Question: at which strain along [111] under uniaxial stress does MgO (rock salt) reach a volume per atom of 9.35 Å³, to within 0.01 Å³? The answer comes from PBEsol calculations run in VASP 6.6.1. We only have calculations at 0, +0.5, +1 and +1.5 %, so those are the settings to choose from.

We start at +1 %, which gives 9.39 Å³.

So far the result is too high. We know that stretching a crystal usually gives it more volume, so the search moves to 0 %. That run gives 9.33 Å³.

A linear estimate from the last two runs points to about +0.33 %. We use +0.5 %, the closest setting available, and get 9.36 Å³.

That is within the tolerance, so the search stops here.